Exercise: tuning the electron affinity of MoSe2 (single layer) through the biaxial strain in its plane

The electron affinity of MoSe2 (single layer) depends on the biaxial strain in its plane. We look for the biaxial strain in its plane at which it equals 3.03 eV, within 0.02 eV. All runs use PBE0@PBE in GPAW 26.7.0. Before these calculations, all structures had been relaxed with PBEsol. The calculations are limited to the settings 0, +1, +2 and +3 %.

A first calculation at +2 % yields 3.30 eV. That is too high. A single point does not show the trend. A run at +1 % gives 3.14 eV. The linear estimate is +0.3 %. Of the available settings, 0 % is nearest. It yields 3.03 eV. The value matches the target within the tolerance. The search is complete after three runs.